Which strain along [0001] under uniaxial stress gives SnC (P6_3mc) a volume per atom of 16.496 Å³, allowing 0.007 Å³? The answer comes from calculations with CHGNet 0.3.0, run in the chgnet package. Runs can only be done at 0, +0.5, +1 and +1.5 %. Nothing in between is available.

A first run at 0 % gives a value of 16.458 Å³. We know that stretching a crystal usually gives it more volume. With the value so far too low, the next setting to try is +0.5 %. It gives 16.480 Å³. Joining the last two results by a straight line gives about +0.86 % for the target. At +1 %, the nearest setting, the result is 16.515 Å³. The target lies between the results for +0.5 % and +1 %, two neighbouring settings, but neither result is within the tolerance. The closest is +0.5 %, with 16.480 Å³. A straight line between the two results reaches 16.496 Å³ at about +0.73 %.

Each run described in this section is given in the table, ordered by when it was made.

| strain (%) | volume per atom (Å³) |
|---|---|
| 0 | 16.458 |
| 0.5 | 16.480 |
| 1 | 16.515 |